There are 12 crystals that contain bismuth to choose from. The target is a minimum optical phonon frequency of 51.59 cm⁻¹, with a tolerance of 3.00 cm⁻¹. The candidates are calculated one after another with optB88-vdW in SIESTA.

Earlier calculations give the volume per atom for every candidate. We collect them in the following table.

| candidate | volume per atom (Å³) |
|---|---|
| Na3Bi (P6_3/mmc) | 30.999 |
| YNiBi (half-Heusler) | 22.661 |
| GeBi2Te4 (R-3m) | 34.053 |
| Al3BiSb2 (I-4m2) | 31.643 |
| NaBi (P4/mmm) | 29.071 |
| LiBiCl4 (C2/m) | 25.024 |
| LiMgBi (P4/nmm) | 23.809 |
| Bi3As (Cm) | 33.279 |
| AgBiCl4 (C2/m) | 26.563 |
| YPtBi (half-Heusler) | 25.695 |
| ScBiTeSe2 (R3m) | 28.523 |
| Y4Bi3Sb (Pm-3m) | 30.948 |

The choice of candidate follows earlier results. For crystals that contain bismuth, the minimum optical phonon frequency mostly falls as the volume per atom rises.

The search begins with Na3Bi. Its minimum optical phonon frequency is 35.80 cm⁻¹.

Since the value is too low, the search moves to a smaller volume per atom. The next candidate is NaBi, with 29.071 Å³. It gives 106.35 cm⁻¹.

I drew a straight line through the last two results. It meets the target at a volume per atom of roughly 30.567 Å³. Y4Bi3Sb is nearest to this, with 30.948 Å³, and gives 51.17 cm⁻¹.

The target of 51.59 cm⁻¹ is met within the tolerance. The search over crystals took three runs.